Search over biaxial strain in the (001) plane for the in-plane stress of Ba2TaAlO6 (P4/mmm)

Target for Ba2TaAlO6 (P4/mmm): in-plane stress of −2.67 GPa, tolerance 0.60 GPa. The setting varied is biaxial strain in the (001) plane. Calculations use MACE-MPA-0 in MACE. The grid of settings is fixed at -2, -1, +1 and +2 %, so every run has to use one of these.

Run 1: −2 %, result −5.99 GPa.
Current result: too low. Because more stretching needs more tensile stress, +1 % is the setting to try next. The run gives 2.65 GPa.
Straight-line estimate: −0.8 %. Next run at −1 %, the nearest available, returns −2.88 GPa.
The target is met within tolerance after three runs. No further runs.